Which of 13 sheets that contain chlorine has a minimum direct gap of 6.066 eV, within 0.200 eV? The minimum direct gap is calculated for one candidate at a time with r2SCAN+D3(BJ) in GPAW. Earlier calculations give the mean nearest-neighbour distance of each candidate:

| candidate | form | mean nearest-neighbour distance (Å) |
|---|---|---|
| BiTeCl | single layer | 2.9675 |
| GaTeCl | single layer | 2.3358 |
| Mg3ICl5 | 2 layers | 2.5417 |
| MgCl2 | 2 layers | 2.4982 |
| BiClO | single layer | 2.5581 |
| CaMg2Cl6 | 2 layers | 2.5227 |
| AlCl3 | 2 layers | 2.3227 |
| CdCl2 | 5 layers | 2.6372 |
| YCl3 | single layer | 2.6403 |
| CaZnCl4 | single layer | 2.5174 |
| BeCl2 | single layer | 2.2569 |
| CaCdCl4 | single layer | 2.6618 |
| SbAsI3Cl3 | 2 layers | 2.5034 |

The choice of candidate follows a pattern seen earlier for sheets that contain chlorine. Where the mean nearest-neighbour distance is larger, the minimum direct gap is mostly smaller. Starting with CaCdCl4, we obtain a minimum direct gap of 4.896 eV. To raise the result, we choose CaMg2Cl6, whose mean nearest-neighbour distance of 2.5227 Å is smaller. The calculation gives 6.075 eV. This crystal is therefore the one sought, and the search ends after two runs.